# Which of the crystals of space group P3m1 that contain carbon has the target elastic constant C44?

Which of 16 crystals of space group P3m1 that contain carbon has an elastic constant C44 of 68.1 GPa, within 6.0 GPa? We calculate the elastic constant C44 one candidate at a time with PET-OMat-S in UPET.

The table below lists the formation energy for each candidate, taken from earlier calculations.

| candidate | formation energy (eV/atom) |
|---|---|
| Nb4WCN4 | -0.8199 |
| TaSi2Ge2C | 0.3025 |
| HfCrC | -0.2941 |
| HfSnC2 | 0.1830 |
| V4WCN4 | -0.8879 |
| Ta4WCN4 | -0.8583 |
| VWC2 | 0.2598 |
| Si4GeC5 | -0.1243 |
| VW2CN2 | -0.5040 |
| Hf8Al2C3N3 | -1.1938 |
| Si4PbC5 | 0.2546 |
| Hf3Nb3CN5 | -1.2981 |
| Ta2Mo4CN5 | -0.5433 |
| Hf5Ti3C4 | -0.6210 |
| TiVC | -0.5687 |
| TaVC2 | -0.0413 |

For crystals of space group P3m1 that contain carbon, earlier calculations suggest that the formation energy and the elastic constant C44 tend to move in opposite directions: a higher formation energy mostly means a lower elastic constant C44. That guides which candidate to try. Our first calculation is for Nb4WCN4 and gives 173.6 GPa. The value lies above the target, and TaVC2, whose formation energy of -0.0413 eV/atom is higher, is tried next. The result is 72.3 GPa. That fits the target of 68.1 GPa, so this crystal is the answer.